# The density of MgZnO2 (R-3m) as a function of biaxial strain in the (0001) plane: locating the target

We want the biaxial strain in the (0001) plane at which the density of MgZnO2 (R-3m) comes to 5.184 g/cm³, give or take 0.010 g/cm³, and we are finding it with PBE in SIESTA. Only -2, -1, 0, +1 and +2 % are open to us as settings for the runs.

Starting from 0 %, we get 5.103 g/cm³.

Our current value is too low, and stretching a crystal usually lowers its density. That tells us which side to search, so the next setting was -1 %, giving 5.177 g/cm³. With that inside the tolerance, we can stop. The search used two runs altogether.